In this exercise we search among 13 crystals of space group I-42d for one whose band gap is 1.4 eV within 0.1 eV. Each candidate is calculated in turn with rev-vdW-DF2 in CP2K.

Each candidate is listed below together with its mean atomic mass, which is known beforehand.

```
candidate  mean atomic mass (u)
SiTe2                        94
MgSiP2                       29
AuBS2                        68
LiBS2                        20
GaAuS2                       83
ZnSnAs2                      83
GaInN2                       53
ZnSnP2                       62
SiS2                         31
LiAlS2                       25
GaAuTe2                     130
ZnSnSb2                     107
GeSnP2                       63
```

Earlier results for crystals of space group I-42d show that mean atomic mass and band gap mostly move in opposite directions, so that a higher mean atomic mass tends to go with a smaller value of band gap. We use this to guide the choice among the candidates. The search opens with SiS2, whose band gap is 2.8 eV. Since the result is too high, we choose AuBS2, whose mean atomic mass of 68 u is higher. The calculation gives 1.3 eV. This crystal is therefore the one we were looking for.